Aim of this series: the pressure giving Sr2TaBiO6 (P4/mmm) a lattice parameter c of 8.4816 Å within 0.0100 Å, found from runs with PBE in VASP. Settings available for the runs: 0, 3, 6 and 12 GPa. Nothing in between could be run.

The first run, at 0 GPa, gave 8.5627 Å.

Result too high. Because pressure usually shortens the lattice parameters, the search moved to 3 GPa, which returned 8.4854 Å.

The search ended here, since the result was inside the tolerance. Total: two runs.